To identify, among 14 crystals that contain zirconium, a crystal with a density of states near the Fermi level of 0.702 states/eV per atom to within 0.020 states/eV per atom, SCAN calculations in GPAW are carried out for one candidate after another. The calculations start from structures that had been relaxed with r2SCAN. The table below gives the mean atomic mass of each candidate, which is known in advance.

```
candidate	structure	mean atomic mass (u)
ZrNbV2Si4	Pmm2	49.79
ZrTiSi	R3m	55.73
ZrPbPI	R3m	114.07
ZrB2	P6/mmm	37.61
ZrWC2	Pmm2	74.77
ZrC2	P6/mmm	38.42
ZrTiGe	R3m	70.57
ZrNbNi2	Pm	75.38
ZrHfTiN3	P3m1	59.93
ZrHfSiN3	P3m1	56.64
ZrHfAlN3	P3m1	56.45
Zr3C2	P6_3/mmc	59.54
ZrTiN2	P-6m2	41.78
ZrTiC	R3m	50.37
```

For crystals that contain zirconium, previous results indicate that the density of states near the Fermi level tends to be higher when the mean atomic mass is higher. This tendency informs which candidate is tried. The calculation for ZrC2, the first candidate, yields 0.291 states/eV per atom. The next candidate, ZrWC2, has a higher mean atomic mass, namely 74.77 u, since the last result was too low. Its value is 0.695 states/eV per atom. As the value lies within the tolerance of the target, this crystal is the one sought, found after two runs.